We want to know at what strain along [11-20] under uniaxial stress the volume per atom of NbMo3C2N2 (P3m1) comes to 10.184 Å³, give or take 0.009 Å³. To find out, we run PBEsol in Quantum ESPRESSO 7.5. You can pick from -1.6, -0.8, 0, +0.8 and +1.6 %, and no other settings are possible for the runs.

Starting at 0 %, we obtain 10.269 Å³. We know that stretching a crystal usually gives it more volume. With the current value too high, that points towards -1.6 %, and the run there gives 10.179 Å³. That falls within the tolerance, so the search is finished.